# Search over biaxial strain in the (0001) plane for a set in-plane stress in Ga3InSe3S (P3m1)

This brief seeks the biaxial strain in the (0001) plane that brings the in-plane stress of Ga3InSe3S (P3m1) to −1.9 GPa within 0.2 GPa, using LDA in SIESTA. Only the following settings can be calculated: -1.6, -0.8, +0.8 and +1.6 %.

The first run, at +0.8 %, gives 0.8 GPa. −1.6 % is chosen next because the value is too high and more stretching needs more tensile stress. It gives −1.9 GPa. This is within the tolerance, so the search ends.